# Matching a required effective electron mass within a set of crystals that contain tin

Among 10 crystals that contain tin, a crystal with an effective electron mass of 0.35 mₑ (tolerance 0.01 mₑ) was sought. Each candidate was calculated in turn with PBE in the unnamed code.

Values of band gap for all candidates, taken from previous calculations, were as follows.

\begin{tabular}{lrr}
\hline
candidate & structure & band gap (eV) \\
\hline
Zn2SnO4 & spinel & 0.4 \\
Mg4Si3SnN8 & P3m1 & 0.8 \\
SiGeSnN4 & P2\_1/m & 1.6 \\
Si3SnO8 & Pmm2 & 3.1 \\
Sr2ZrSnO6 & P4/mcc & 3.2 \\
Cd2SiSnO6 & R3 & 1.5 \\
Hf2SiSnO8 & I-4m2 & 3.4 \\
CaSnO3 & R-3 & 2.9 \\
ZrHfSn2O8 & Pmmm & 1.8 \\
ZrGe3Sn2O9 & P-3m1 & 2.1 \\
\hline
\end{tabular}

Previous results for crystals that contain tin had shown that a larger band gap was mostly accompanied by a larger effective electron mass, and the next pick was based on this. The initial candidate, Hf2SiSnO8, yielded an effective electron mass of 0.54 mₑ. The value was above the target. ZrHfSn2O8 followed, with a smaller band gap of 1.8 eV, and yielded 0.30 mₑ. A straight line through the last two results put the target at a band gap of about 2.1 eV. Of the remaining candidates, ZrGe3Sn2O9 came nearest (2.1 eV) and gave 0.49 mₑ. The search ended without a match. Based on the results so far and the rule that guided the search, the wanted crystal was expected to have a band gap between 1.8 eV and 2.1 eV, but none of the untried candidates fell in that range. The closest result was that of ZrHfSn2O8, at 0.30 mₑ.